For TaP (I4_1md), we seek the strain along [001] under uniaxial stress at which the volume per atom comes to 15.80 Å³ within 0.02 Å³, using r2SCAN calculations in GPAW. Calculations are available only at -2, -1, 0, +1 and +2 %, so the answer must be chosen from these settings.

The first run, at +1 %, gives 15.88 Å³. Because stretching a crystal usually gives it more volume, a value that is too high calls for a move to −1 %. That setting gives 15.72 Å³. The last two points, joined by a straight line, meet the target at roughly 0.0 %. The closest available setting is 0 %, with a result of 15.80 Å³. This agrees with the target of 15.80 Å³ within the tolerance, so the search ends after three runs.